Finding the biaxial strain in its plane that gives GaTe (single layer) a chosen minimum direct gap

The question for GaTe (single layer) is at which biaxial strain in its plane its minimum direct gap reaches 1.71 eV, within 0.03 eV. We answer it with LDA calculations in VASP 6.6.1. The calculations can only be run at the following settings: 0, +0.75, +1.5 and +3 %.

Our first run is at 0 %. It gives 2.01 eV. Since the first run, made at the end of the range, gave a value that was too high, every setting that could lower it lies on the same side. We take +0.75 % next and find 1.87 eV.

The linear estimate from the last two runs is about +1.61 %. The nearest available setting is +1.5 %, and there the value is 1.70 eV. This result is close enough to the target of 1.71 eV, and the search stops after three runs.